For AlGa2BN4 (Pm) we ask which biaxial strain in the (001) plane gives a density of 5.201 g/cm³ within 0.010 g/cm³. The answer comes from a series of LDA calculations carried out in SIESTA 5.4.2. Only -3, -2, -1 and 0 % can be chosen as settings for a run.

We start at 0 % and obtain 5.127 g/cm³. So far the result is too low. We know that stretching a crystal usually lowers its density, and this tells us which side to move to. The next setting is -2 %, and it gives 5.283 g/cm³. A linear estimate from the last two runs puts the target near -0.9 %. We run at -1 %, the closest available setting, and get 5.205 g/cm³. Since this lies within the tolerance, we stop here.

All the runs above appear in the table below, in the order in which they were performed.

\begin{tabular}{lr}
\hline
strain (\%) & density (g/cm³) \\
\hline
0 & 5.127 \\
-2 & 5.283 \\
-1 & 5.205 \\
\hline
\end{tabular}